Which of 10 crystals of space group P6/mmm had a density of 2.63 g/cm³, within 0.30 g/cm³? To find out, we calculated the density of one candidate at a time, using PBEsol+D4 in VASP 6.6.1.

For every candidate, the mean atomic mass was known in advance. It is given in the table below.

| candidate | mean atomic mass (u) |
|---|---|
| Ti | 47.87 |
| Hf | 178.49 |
| ScSi2 | 33.71 |
| TiB2 | 23.16 |
| Si | 28.09 |
| CeRh3B2 | 78.41 |
| MgB2 | 15.31 |
| SiTe | 77.84 |
| ZrB2 | 37.61 |
| HfB2 | 66.70 |

From earlier results we knew that, for crystals of space group P6/mmm, the density mostly rose with the mean atomic mass. So when we needed a higher density, we looked at candidates with a higher mean atomic mass.

Our first calculation was for SiTe, which gave 5.69 g/cm³. This was too high, so next we chose a crystal with a lower mean atomic mass: ZrB2, whose mean atomic mass is 37.61 u. It gave 6.28 g/cm³. Here the rule of thumb failed: the result for ZrB2 was further from the target than before. Other things besides the mean atomic mass played a part, so we went on. Since the value was too high, the next candidate needed a lower mean atomic mass. We took MgB2 (15.31 u), which gave 2.73 g/cm³. Since this matched the target of 2.63 g/cm³ closely enough, we had found the crystal we wanted.